# How pressure controls the band gap of Al4Te2SeS (P3m1)

The task: find the pressure at which the band gap of Al4Te2SeS (P3m1) comes to 0.44 eV, within 0.03 eV. The runs use LDA in Quantum ESPRESSO. The structures were relaxed beforehand with PBE+D3(BJ), a different method. Only a limited set of settings is available. It consists of 0, 2, 4 and 8 GPa.

At 0 GPa, the first run gives 0.81 eV. Because the first run sat at the end of the range and came out too high, only one side can be searched. 4 GPa is tried next. It yields 0.45 eV. Close enough. The target of 0.44 eV is reached, and the search ends after two runs.